# Matching a specified change in volume per atom among point defects in crystals that contain tin

Objective: identify which of 11 point defects in crystals that contain tin has a change in volume per atom of -0.397 %, within 0.090 %. The change in volume per atom is calculated for one candidate at a time with GFN1-xTB in tblite 0.8.0. Earlier calculations give the following values of distance to the site's neighbours for the candidates.

| candidate | crystal structure | defect | mean distance to neighbours (Å) |
|---|---|---|---|
| Ge11Sn5 | Pmm2 | Sb-doped, cell of 32 atoms | 2.69 |
| Si7Sn3 | R3m | 14.3% As | 2.49 |
| Si2GeSn | Pmm2 | 6.25% B, +1.5% biaxial strain in the (001) plane | 2.16 |
| Ge5Sn3 | Pmc2_1 | 5% As | 2.60 |
| Si7Sn | P-43m | C-doped, cell of 32 atoms | 2.10 |
| Si3Ge6Sn | R3m | Bi-doped, cell of 30 atoms | 2.72 |
| Si5Sn3 | R3m | P-doped, +1.6% biaxial strain in the (0001) plane, cell of 32 atoms | 2.45 |
| SiSn | R3m | Sb-doped, cell of 30 atoms | 2.69 |
| Si4GeSnC4 | Cm | N-doped, cell of 30 atoms | 1.96 |
| SiGe6Sn | P3m1 | Sb-doped, cell of 32 atoms | 2.64 |
| Si4Ge7Sn | Cm | 8.33% P | 2.50 |

In earlier results for point defects in crystals that contain tin, crystals with a larger distance to the site's neighbours mostly also had a larger change in volume per atom, and this is used to direct the search.

For P-doped Si5Sn3, the first crystal calculated, the change in volume per atom comes out as -0.647 %. To raise the result, Si4Ge7Sn with 8.33% P is chosen, whose distance to the site's neighbours is larger (2.50 Å). Its value is -0.363 %. This is the crystal that was looked for. No further candidates are examined.